## SnS2 (P6_3mc): steering its density with the biaxial strain in the (0001) plane

The task is to find the biaxial strain in the (0001) plane at which SnS2 (P6_3mc) has a density of 4.464 g/cm³, within 0.004 g/cm³. Calculations with CHGNet 0.3.0+D3(BJ), run in the chgnet package, provide the answer. The available runs cover -1.6, -0.8, 0, +0.8 and +1.6 % and nothing in between.

A first run at +0.8 % returns 4.481 g/cm³.

The value so far is too high. Since stretching a crystal usually lowers its density, the next setting to try is +1.6 %, which gives 4.463 g/cm³.

This lies close enough to the target to end the search.

By interpolation between the runs, the setting for exactly 4.464 g/cm³ is roughly +1.556 %.